Finding the pressure that gives Ag4AsF (R-3m) a target density

The question is which pressure brings the density of Ag4AsF (R-3m) to 8.774 g/cm³ within 0.040 g/cm³. I calculate this with PBE+D3(BJ) in CP2K. Runs were possible only at 0, 2.5, 5 and 10 GPa, so the answer is limited to these settings.

The first run, at 10 GPa, gives 9.274 g/cm³. The last result was too high. Since pressure raises the density, the target lies toward 5 GPa, and that run gave 8.908 g/cm³.

A straight line through the last two runs reaches the target at about 3.2 GPa. The nearest available setting is 2.5 GPa, which gives 8.701 g/cm³. Between 2.5 GPa and 5 GPa there is no further setting to try, and the target of 8.774 g/cm³ lies between their results. Neither result is within the tolerance, so I report the closer one, 2.5 GPa, with 8.701 g/cm³. Linear interpolation suggests the target would be reached at about 3.4 GPa.

The table below lists all runs described above, in the order I made them.

| pressure (GPa) | density (g/cm³) |
|---|---|
| 10 | 9.274 |
| 5 | 8.908 |
| 2.5 | 8.701 |